This search looks for the pressure that gives Ba2SrO3 (P-3m1) a band gap of 2.549 eV, within 0.008 eV. Each run is a calculation with TPSS in Quantum ESPRESSO. Before these calculations, the structures had already been relaxed with PBE. Runs were possible at a fixed set of values, namely 0, 1, 2, 3 and 4 GPa.

We start at 0 GPa. The result is 2.622 eV.

The first result, from an end of the range, was too high. All remaining settings lie on one side of it. The next choice is 1 GPa. That run returns 2.584 eV.

By a linear estimate, the target lies near 1.9 GPa. The next run uses the closest setting, 2 GPa. It returns 2.545 eV.

The value falls within the tolerance. With three runs, the search is complete.